The question here is which pressure gives SiO2 (P6_3/mmc) a lattice parameter c of 8.4982 Å, to within 0.0060 Å. Calculations with MACE-MPA-0, run in MACE, are used to answer it. Within this protocol, a run can be made at each of 0, 2, 4 and 6 GPa, and at no setting outside this list.

A first calculation at 0 GPa returns 8.6081 Å. The present result is too high, and pressure usually shortens the lattice parameters. This points to 4 GPa as the next setting. There the value comes out at 8.5322 Å.

From the last two results a linear estimate of 5.8 GPa follows. The nearest available setting to this is 6 GPa, which gives 8.4971 Å. With this the target of 8.4982 Å is met within the tolerance, and the search is complete.